We seek the strain along [0001] under uniaxial stress at which Rh (hcp) has a uniaxial stress of 1.43 GPa (tolerance 0.30 GPa). The uniaxial stress is calculated with r2SCAN, using VASP. Calculations can only be run at the following settings: -1, -0.5, +0.5 and +1 %.

We start at -1 % and obtain -3.32 GPa. The value so far is too low. Since more stretching needs more tensile stress, the next setting to try is +0.5 %, which gives 1.50 GPa. This is within the tolerance of the target, so the search ends here. By interpolation, the setting for exactly 1.43 GPa is about +0.478 %.